What share of As replaced by Sb brings the lattice parameter c of Al4GaAs3P2 (Imm2) to 29.47 Å, within 0.08 Å? This was settled by calculations with r2SCAN, using VASP 6.6.1. The answer has to be looked for among 0, 16.7, 66.7, 83.3 and 100 %, since runs are possible at these settings only.

The search was started at 0 %, where 27.95 Å was obtained. Since the first run already used an extreme setting and its value came out too low, the search could only continue in one direction. The next run was made at 16.7 %, which gave 28.20 Å. Going further in the same direction, a run at 66.7 % was made, giving 28.98 Å. The last two runs, joined by a straight line, reach the target at about 98 %. The run at 100 %, the nearest available setting, gave 29.51 Å. This lies within the tolerance, and the search was stopped after four runs.